Finding the biaxial strain in the (110) plane that gives WMoO6 (P4cc) the wanted volume per atom

At which biaxial strain in the (110) plane does the volume per atom of WMoO6 (P4cc) reach 13.79 Å³, within 0.07 Å³? We answer this with PBEsol calculations in the unnamed plane-wave code. Only -2, -1, 0, +1 and +2 % are available as settings for the runs.

Our first run uses 0 % and returns 13.47 Å³. So far the result is too low. We know that stretching a crystal usually gives it more volume, so the next run uses +1 % and gives 13.82 Å³. The result falls within the tolerance, and we stop after two runs.